The minimum direct gap across crystals that contain carbon and the search for a desired value

To identify, among 13 crystals that contain carbon, a crystal with a minimum direct gap of 0.99 eV to within 0.20 eV, LDA calculations in CP2K are carried out for one candidate after another. The calculations start from structures that had been relaxed with r2SCAN.

The mean atomic mass is already known for every candidate and is listed in the following table.

```
candidate         mean atomic mass (u)
Si3GeC2 (Cc)                     30.15
Si2GeC5 (Cm)                     23.61
SiC (P3m1)                       20.05
ZrSiC2 (P3m1)                    35.83
ZrSiC2 (P6_3mc)                  35.83
CaCO3 (R-3c)                     20.02
GeSiC2 (P-4m2)                   31.18
KCSN (Pbcm)                      24.29
LaCO (C2/m)                      55.64
Si9C (I-4)                       26.48
CaCO3 (P321)                     20.02
RbCaCO3F (P-6m2)                 29.22
GeC5 (P3m1)                      22.11
```

Which candidate to try is decided with reference to crystals that contain carbon, for which earlier work shows that a higher mean atomic mass is mostly accompanied by a smaller minimum direct gap.

We begin with Si3GeC2, which gives 0.17 eV. To raise the result, a candidate with a lower mean atomic mass is needed, and Si9C (26.48 u) is calculated next, giving 1.10 eV. The result agrees with the target of 0.99 eV to within the tolerance, so this crystal is the one required.